## Searching among films with (110) faces for a target maximum atomic spin moment

This search goes through 15 films with (110) faces looking for a maximum atomic spin moment of 3.83 μB (tolerance 0.10 μB). Each candidate is calculated on its own, using PBEsol in GPAW 26.7.0. Each candidate's mean nearest-neighbour distance is known from previous calculations and listed below.

```
candidate      crystal structure                     film  mean nearest-neighbour distance (Å)
Fe2NiPt(110)                Pmmm                    6.4 Å                               2.4895
FeCoPd(110)                 I4mm                    3.9 Å                               2.3562
CoMoSi(110)         half-Heusler                    5.8 Å                               2.3115
AlFeCoNi(110)               P4mm                    8.1 Å                               2.3886
Fe(110)                      bcc                   11.9 Å                               2.4160
CrCo2Si(110)             Heusler                    5.9 Å                               2.3506
Co4AgPd(110)                   –   7 Å, Ag at the surface                               2.3996
Ni(110)                      fcc                    3.7 Å                               2.3206
MnZn(110)              CsCl type                   10.4 Å                               2.5412
MnCdCoSi(110)               P4mm                    3.9 Å                               2.4442
MnAl2Fe(110)              P4/mmm                    8.1 Å                               2.4925
TiMnGa2(110)                Pmmm                    6.6 Å                               2.6167
FeCo(110)              CsCl type                    7.9 Å                               2.3896
VAlFeCo(110)               F-43m                    8.0 Å                               2.3577
MnAl2Pt3(110)                  –  13 Å, Mn at the surface                               2.5834
```

Earlier work on films with (110) faces suggests a rule of thumb: where the mean nearest-neighbour distance is larger, the maximum atomic spin moment is mostly larger too. We follow it here. MnZn(110) goes first and gives 3.26 μB. That falls short. Trying a larger mean nearest-neighbour distance with MnAl2Pt3(110) (2.5834 Å) gives 3.84 μB. That settles it: this is the crystal we were looking for.